This search seeks the strain along [010] under uniaxial stress for which W4MoC5 (Cm) has a density of 14.658 g/cm³, with a tolerance of 0.010 g/cm³. Each run is a MACE-MPA-0 calculation performed in MACE 0.3.16. Calculations are available only at the following settings: -3, -2, -1 and 0 %.

The first run, at −2 %, gives 14.585 g/cm³.

The result up to this point is too low. Given that stretching a crystal usually lowers its density, the setting −3 % is examined next. It gives 14.656 g/cm³.

With this result inside the tolerance, the search is complete after two runs.